This study identifies, by calculation, the pressure required for the mean nearest-neighbour distance of VMoSn2Se8 (P2/m) to equal 2.528 Å within 0.001 Å. All runs use LDA as implemented in SIESTA. Runs are available exclusively at 0, 2, 4 and 6 GPa, and no intermediate settings were examined.

The first calculation, at 0 GPa, gives 2.538 Å. The result to date is too high. It is established that pressure usually brings the atoms closer together, so the search continues with 2 GPa, for which a value of 2.528 Å is obtained. This value meets the target within the tolerance, and no further calculations are required.